It was to be determined at which biaxial strain in the (001) plane the volume per atom of Cd2FeAgTe4 (Cm) comes to 34.0 Å³ within 0.1 Å³. Calculations were performed with SevenNet at the SevenNet-l3i5 level. No runs can be carried out except at 0, +1, +2 and +3 %.

The starting point was 0 %, for which 33.7 Å³ was found. So far the result is too low. It is known that stretching a crystal usually gives it more volume. Accordingly, +1 % is chosen as the next setting, and 34.0 Å³ is obtained. The tolerance is met, and the search is concluded with two runs in total.